Screening crystals that contain aluminium for a target formation energy

One by one, 11 crystals that contain aluminium can be calculated with MACE-MPA-0+D3(BJ) in MACE. The question is which of them has a formation energy of −3.11 eV/atom, within 0.10 eV/atom. From earlier calculations, the mean nearest-neighbour distance of each candidate is already known:

| candidate | structure | mean nearest-neighbour distance (Å) |
|---|---|---|
| AlIn2P3 | Cc | 2.43 |
| ScZn2Al3O8 | Cm | 1.90 |
| AlGa3In4Se4S4 | Pm | 2.47 |
| Al3InO4 | Amm2 | 1.96 |
| AlGa2InO6 | R3 | 1.94 |
| AlGa2InSbP3 | Pm | 2.42 |
| LaAlS3 | R-3c | 2.47 |
| Al2GaBSb4 | Pm | 2.48 |
| LaScAl2O6 | P-3m1 | 1.93 |
| AlGaSeS | P3m1 | 2.39 |
| TaAlO4 | I4_1md | 1.92 |

A pattern from earlier results for crystals that contain aluminium helps here: those whose mean nearest-neighbour distance is larger mostly have a formation energy that is higher.

First up is AlGa2InSbP3, which gives −0.26 eV/atom.

That is too high, so the next candidate should have a smaller mean nearest-neighbour distance: TaAlO4, at 1.92 Å. It gives −3.12 eV/atom.

The value lies within the tolerance, which makes this crystal the answer to the search.